Which crystal, of 16 crystals that contain oxygen, reaches a band gap of 5.450 eV, within 0.200 eV? Candidates are calculated singly with mBJ in VASP 6.6.1. The structures used here are PBEsol relaxations. Known mean atomic mass of the candidates:

```
candidate	mean atomic mass (u)
BaCu2O2 (I4_1/amd)	59
ScAl2GaO6 (R3)	26
TaIn2SbO8 (Cm)	55
ZrTeO4 (Cmmm)	47
YNbO4 (P2/c)	41
CaMgO2 (P4/mmm)	24
SrZrAl2O6 (R32)	33
Cu2O (R-3m)	48
YScBi2O6 (R3)	65
LaYO3 (P2_1/m)	55
ScAl2InO6 (Cm)	31
LaScO3 (P-3m1)	46
NbInGe2O8 (I-4m2)	40
Sr2ZrPbO6 (P4/mmm)	57
Si3GeSeN4O (P1)	31
GaIn3O6 (R32)	51
```

For crystals that contain oxygen, earlier results link a higher mean atomic mass to a smaller band gap in most cases, which helps pick the next candidate. LaScO3 comes first. Its band gap is 4.033 eV. That is too low, so the next candidate has a lower mean atomic mass: ScAl2InO6, at 31 u. It gives 5.340 eV. The result lies within the tolerance, so this is the crystal being sought.